# Screening films with (110) faces that contain antimony by maximum atomic spin moment

The search covers 9 films with (110) faces that contain antimony and seeks a maximum atomic spin moment of 3.80 μB, within 0.10 μB. Each step is one PBEsol calculation in VASP. The mean nearest-neighbour distance of each candidate is known from earlier calculations and listed below.

| candidate | crystal structure | film | mean nearest-neighbour distance (Å) |
|---|---|---|---|
| MnNiSb(110) | half-Heusler | 4.1 Å | 2.402 |
| DyNiSb(110) | half-Heusler | 4.4 Å | 2.531 |
| ScTiFe2Sb2(110) | – | 8 Å, Sc at the surface | 2.476 |
| TiZnFe2Sb2(110) | – | 8 Å, Zn at the surface | 2.398 |
| MnNi2Sb(110) | Heusler | 4.2 Å | 2.484 |
| MnCo2Sb(110) | Heusler | 6.3 Å | 2.463 |
| MnPtSb(110) | half-Heusler | 10.9 Å | 2.606 |
| TiFeSb(110) | – | 8 Å, Ti at the surface | 2.406 |
| HoSb(110) | rock salt | 4.3 Å | 3.017 |

Guide: among films with (110) faces that contain antimony, earlier results link a larger mean nearest-neighbour distance with a larger maximum atomic spin moment in most cases.

Starting with DyNiSb(110), the calculation gives 4.57 μB. To lower the result, the next crystal has a smaller mean nearest-neighbour distance: TiFeSb(110), 2.406 Å, giving 1.67 μB. A straight line through the last two results puts the target at a mean nearest-neighbour distance of about 2.498 Å. Of those left, MnNi2Sb(110) (2.484 Å) is nearest and gives 3.79 μB. This is the crystal sought, and the search stops here after three runs.